I want to find the biaxial strain in the (10-10) plane at which Ti (hcp) has a volume per atom of 18.335 Å³, within 0.040 Å³. For this I use vdW-DF in SIESTA 5.4.2. I can only run the calculation at -2.4, -1.2, 0, +1.2 and +2.4 %, so I will restrict the search to these settings.

To start, I take 0 % and get 17.854 Å³.

The value so far is too low. Since stretching a crystal usually gives it more volume, I move to +1.2 %, which gives 18.091 Å³.

A linear estimate based on the last two runs points to about +2.4 %. At +2.4 %, the nearest available setting, the result is 18.333 Å³.

The result lies within the tolerance of the target, so I am done after three runs.